The task was to find which of 11 crystals of two elements had an elastic constant C33 of 194.5 GPa, within 10.0 GPa. The elastic constant C33 was calculated with MEAM in LAMMPS 22 Jul 2025 for one candidate at a time. Earlier calculations had given the mean nearest-neighbour distance for every candidate. The values were as follows.

```
candidate          mean nearest-neighbour distance (Å)
Ti5Co11 (P4mm)                                  2.5072
Al4Co (R-3m)                                    2.5843
CoNi4 (I4/m)                                    2.4919
Ni2Pd (CdI2 type)                               2.5460
SiC (wurtzite)                                  1.8854
Co3Pd (P-3m1)                                   2.5289
FePd (WC type)                                  2.6686
LiMg2 (P-3m1)                                   3.0623
CoNi3 (I4/mmm)                                  2.4956
Al3Co (P4/mmm)                                  2.5841
Cu4Pd (I4/m)                                    2.5590
```

Previous results for crystals of two elements pointed to a lower elastic constant C33 in those with a larger mean nearest-neighbour distance, and this served as the guide for the search. First, SiC was calculated, giving an elastic constant C33 of 672.7 GPa. With the result too high, we chose FePd, whose mean nearest-neighbour distance of 2.6686 Å was larger. Its calculation gave 201.4 GPa. This crystal met the requirement, and no further candidates were checked.